A search over biaxial strain in the (001) plane for the wanted volume per atom of Na2AlInSi4O12 (C2)

Take Na2AlInSi4O12 (C2). We change its biaxial strain in the (001) plane until the volume per atom is 11.454 Å³, within 0.030 Å³. The calculations are PBE, done in VASP 6.6.1. Nothing between the listed points is computed. The available settings are -1.2, 0, +1.2 and +2.4 %.

At 0 %, the first run gives 11.240 Å³.

The value came out too low. What we know is that stretching a crystal usually gives it more volume. So +1.2 % is the sensible next step. It gives 11.446 Å³.

That is close enough to the target. The search took two runs.